We look for the biaxial strain in the (001) plane that brings the strain normal to the plane of GaInCu2Se4 (I-4) to 3.145 % within 0.300 %, using PET-OMat-S in UPET. Runs are possible at -2.4, -1.2, +1.2 and +2.4 %, and at no other setting.

At +2.4 %, the first calculation yields −3.012 %. We know that a crystal that is stretched in a plane usually gets thinner across it. With the current value too low, this points to +1.2 %, which yields −1.493 %.

Through the last two results, a straight line hits the target near −2.5 %. At −2.4 %, the nearest setting we can use, we get 2.963 %. The run at −2.4 % gives 2.963 % and meets the target.